We want the biaxial strain in the (001) plane at which WMoN2 (Imm2) has a volume per atom of 10.778 Å³, with a tolerance of 0.030 Å³. Each run is a PBE calculation in VASP. The available settings are 0, +1.2, +2.4 and +3.6 %. Values between them cannot be run.

Starting at 0 %, the calculation gives 10.291 Å³.

At this point the result is too low. It is known that stretching a crystal usually gives it more volume. Applying this, the next setting is +1.2 %, and the run gives 10.458 Å³.

The linear estimate from the last two runs is about +3.5 %. At +3.6 %, the nearest available setting, the result is 10.799 Å³.

This is within the tolerance, so the search ends.